Which of these 13 crystals of space group Cmmm has a maximum zone-centre phonon frequency without LO shift of 259 cm⁻¹, within 2 cm⁻¹? We find out by running EAM in LAMMPS on one candidate at a time.

For each candidate, the mean atomic mass is already known. Here it is:

| candidate | mean atomic mass (u) |
|---|---|
| Al5Cu | 33 |
| Fe4Co5Pt | 71 |
| WMo | 140 |
| TaW5 | 183 |
| Fe2CoNi2Pt3 | 109 |
| FeCo2Ni | 58 |
| Fe4Co5Pd | 62 |
| FeNi9Pt2 | 81 |
| Ni2PdPt | 105 |
| Fe4Co5Ni | 58 |
| Al7Pt | 48 |
| CoNiCu2 | 61 |
| TiMo7 | 90 |

Earlier results for crystals of space group Cmmm show that those with a higher mean atomic mass mostly have a lower maximum zone-centre phonon frequency without LO shift. We use that to pick which candidate to try. We start with TiMo7, and its maximum zone-centre phonon frequency without LO shift comes out at 291 cm⁻¹. That lands too high. We choose Fe2CoNi2Pt3, which has a higher mean atomic mass of 109 u, and get 260 cm⁻¹. So this is the crystal we are looking for, and we stop after two runs.